The thickness of a film with (001) faces is sought at which the ionisation energy of ZrO2 (Pnma) comes to 6.156 eV (tolerance 0.010 eV). Method: r2SCAN in the unnamed code. Runs can be made at 4.8, 9.7, 14.5 and 19.4 Å only.

A first run at 9.7 Å yields 6.392 eV.

Too high, and one run shows no direction, so a second run follows at 4.8 Å: 6.159 eV.

This lies within the tolerance. Done after two runs.